This part records a search among 13 crystals of four elements for a minimum optical phonon frequency of 96.3 cm⁻¹, within 3.0 cm⁻¹. Each candidate was calculated on its own with PET-OMat-S in UPET 0.3.1. The table below lists the bulk modulus of each candidate, taken from earlier calculations.

| candidate | structure | bulk modulus (GPa) |
|---|---|---|
| MnCoNi2B2 | Fmm2 | 215.39 |
| Cd2HgSe2S | Imm2 | 45.63 |
| Ta2Nb3V2C7 | R3m | 289.34 |
| Ca3Ag3AsP2 | P-6 | 63.64 |
| TaGaCu4O8 | I-4m2 | 71.36 |
| Co3Ni5Si3Ge | Pm | 195.23 |
| ZrTi2CrC4 | C2/m | 227.12 |
| Cd3Hg2Se3S2 | R3m | 45.64 |
| YZnFeO4 | R3m | 143.90 |
| CoNi3Pt4Si8 | Pm | 170.54 |
| Ta2NbMoP4 | P3m1 | 195.04 |
| ZrTi6PtSi8 | Pm | 137.50 |
| ZrHf2CrC4 | C2/m | 220.68 |

Earlier results show that, among crystals of four elements, a higher bulk modulus mostly goes with a higher minimum optical phonon frequency. This guided which candidate I tried next.

1. For the first candidate, ZrTi6PtSi8, I obtained 49.5 cm⁻¹.
2. To bring the value up, I turned to a crystal with a higher bulk modulus. That was ZrTi2CrC4, at 227.12 GPa, which gave 108.8 cm⁻¹.
3. The last two results place the target at a bulk modulus of about 208.23 GPa on a straight line. Nearest among the remaining crystals is MnCoNi2B2 (215.39 GPa), which gave 76.2 cm⁻¹.
4. Too low. I picked ZrHf2CrC4 next, with a higher bulk modulus of 220.68 GPa, and obtained 94.2 cm⁻¹.

With this result within the tolerance, the search is over after four runs, and this is the crystal I was after.